For MnFeNiPt (R3m), the question is which thickness of a film with (11-20) faces gives a net spin moment per atom of 1.805 μB, within 0.006 μB. Calculations with PBEsol, run in VASP, are used to answer it. The runs were limited to 4, 5.3, 6.7 and 8 Å, and any answer has to be chosen from among these settings.

The search starts at 8 Å, and the value there is 1.784 μB. Run one used an extreme setting and fell short of the target. With only one direction left to try, 5.3 Å came next and gave 1.834 μB. The target lies between the results at 5.3 Å and 8 Å, so the next run is at 6.7 Å, between the two. It gives 1.804 μB. Since this lies within the tolerance, the search is finished.